Among 12 crystals of space group P4/mmm that contain germanium, one is to be found whose elastic constant C13 equals 131.4 GPa within a tolerance of 5.0 GPa. The candidates are calculated one after another, with PET-OMat-S in UPET 0.3.1.

The mean nearest-neighbour distance of each candidate is known from earlier calculations and is listed in the table below.

| candidate | mean nearest-neighbour distance (Å) |
|---|---|
| Ru6SiGe | 2.6580 |
| Pt4SiGe | 2.4967 |
| ZnGeTe2 | 2.9416 |
| GePb3Se4 | 2.9642 |
| Co6GeSnC2 | 2.0440 |
| Pd4SiGe | 2.4914 |
| Ge2SeS | 2.7806 |
| Ge2TeS | 2.8815 |
| MnFe6Ge | 2.4501 |
| Mn6SiGe | 2.5418 |
| Fe2Co4GePb | 2.5129 |
| Co2NiIrGe4 | 2.5656 |

Earlier results for crystals of space group P4/mmm that contain germanium show that those with a larger mean nearest-neighbour distance mostly have a lower elastic constant C13. This is used to guide the choice of the next candidate.

The search is begun with Ge2TeS, for which 9.1 GPa is obtained. A value below the target calls for a crystal with a smaller mean nearest-neighbour distance. The choice falls on MnFe6Ge (2.4501 Å), which yields 149.2 GPa. A straight-line estimate gives a mean nearest-neighbour distance of approximately 2.5049 Å for the target. Of the candidates left, Fe2Co4GePb lies nearest, at 2.5129 Å, and a value of 141.1 GPa is found. If the last two results are joined by a straight line, the target corresponds to a mean nearest-neighbour distance of roughly 2.5881 Å. Among those not yet calculated, Co2NiIrGe4 (2.5656 Å) is nearest, and the result is 128.1 GPa. The search is concluded here, as this crystal gives the required value.